Suppose we want the minimum direct gap of InAs (zinc blende) to be 0.90 eV, give or take 0.07 eV. What thickness of a film with (110) faces is needed? Calculations with HSE06, using VASP, will tell us. A separate method, PBE, was used to relax the crystal structures before these calculations were run. Only the following settings are available for the runs: 4.4, 8.7, 13.1 and 17.5 Å.

Starting at 13.1 Å, we obtain 1.08 eV. Too high, then. One run alone does not show the direction, so we also run at 17.5 Å, which gives 0.89 eV. This is within the tolerance, so the search ends here.